Searching crystals of space group C2 for a chosen band gap

The aim is to find, among 10 crystals of space group C2, a crystal with a band gap of 3.1 eV, allowing 0.2 eV. Calculations with PBE+D3(BJ) in Quantum ESPRESSO are done for one candidate after another. Before these calculations, the crystal structures had been relaxed with PBEsol.

The known mean atomic mass of each candidate is shown below.

```
candidate,mean atomic mass (u)
Ga3In2P5,59.37
Cu2IN,67.00
Si2SnO6,30.10
Si3SnO8,27.58
Si3GeO8,23.74
Li6HS2I,23.37
Si6GeSnO16,25.66
SiGe2SnO8,35.00
Cu2NCl,44.14
Ga3In2N5,50.88
```

Earlier results give a useful pointer here: among crystals of space group C2, those with a higher mean atomic mass tend, in most cases, to have a smaller band gap.

We begin with Si3GeO8, for which the calculation gives 4.9 eV.

Since the value is too high, we move to a crystal with a higher mean atomic mass, namely Cu2NCl at 44.14 u. Its result is 0.0 eV.

Fitting a straight line to the last two results places the target at a mean atomic mass of about 31.23 u. Among those left, Si2SnO6 with 30.10 u comes closest, and the calculation returns 3.4 eV.

From a linear estimate based on the last two results, the target should lie at a mean atomic mass near 31.34 u. The nearest remaining candidate, SiGe2SnO8 at 35.00 u, gives 3.0 eV.

That crystal meets the target within the tolerance, so the search concludes here, having taken four runs.